Searching crystals of space group P3m1 for a wanted maximum zone-centre phonon frequency without LO shift

Among 9 crystals of space group P3m1, which one reaches a maximum zone-centre phonon frequency without LO shift of 437.57 cm⁻¹, to within 8.00 cm⁻¹? Candidates are calculated one by one with MACE-MPA-0 in MACE 0.3.16.

For each candidate, the table below lists the mean nearest-neighbour distance from earlier calculations.

```
candidate   mean nearest-neighbour distance (Å)
Ni7Si2Ge2                                 2.336
Ga3SbAs4                                  2.529
AlWMoC                                    2.324
TaCo3Ru2                                  2.531
Mg2Zn3CdS6                                2.399
Ir7SiGe                                   2.452
Ge3Pb2C                                   2.334
SrZnAl2As                                 2.652
LiGaS2                                    2.272
```

The choice is guided by earlier results for crystals of space group P3m1. In these, crystals with a larger mean nearest-neighbour distance mostly have a lower maximum zone-centre phonon frequency without LO shift.

The calculation for Mg2Zn3CdS6, the first candidate, gives 354.79 cm⁻¹.

Since the value is too low, a smaller mean nearest-neighbour distance is needed. LiGaS2 has 2.272 Å and gives 439.73 cm⁻¹.

That matches the target of 437.57 cm⁻¹, and the search stops after two runs.